For Co3NiSi8 (I4/mmm), the biaxial strain in the (001) plane is varied until the density comes within 0.01 g/cm³ of 4.98 g/cm³, with each setting calculated in GPAW at the PBEsol level. Calculations can be performed only at 0, +0.75, +1.5 and +2.25 %.

Starting at 0 %, the first result is 5.03 g/cm³. The next setting is +0.75 %, since the value so far is too high and stretching a crystal usually lowers its density. The run with +0.75 % returns 5.00 g/cm³. A straight line through the last two runs reaches the target at about +1.25 %. The nearest available setting, +1.5 %, is used next and gives 4.97 g/cm³. This result is accepted as within the tolerance, and the search is concluded.